Pressure and the density of BiSbO4 (I4_1/a)

This section determines, by PET-OMat-S calculations in UPET 0.3.1, the pressure for which the density of BiSbO4 (I4_1/a) is 7.96 g/cm³, within 0.02 g/cm³. Runs are restricted to the settings 0, 2.5, 5 and 7.5 GPa.

The initial run is made at 0 GPa and gives 7.79 g/cm³.

At this stage the result was too low. It is known that pressure raises the density. Accordingly, the search moved to 5 GPa, where the calculated value was 8.11 g/cm³.

A linear estimate from the last two runs places the target near 2.7 GPa. The closest available setting is 2.5 GPa, which gives 7.96 g/cm³.

This satisfies the tolerance. In total the search comprised three runs.

The runs described above are listed in the following table in the order in which they were carried out.

```
pressure (GPa)  density (g/cm³)
0                          7.79
5                          8.11
2.5                        7.96
```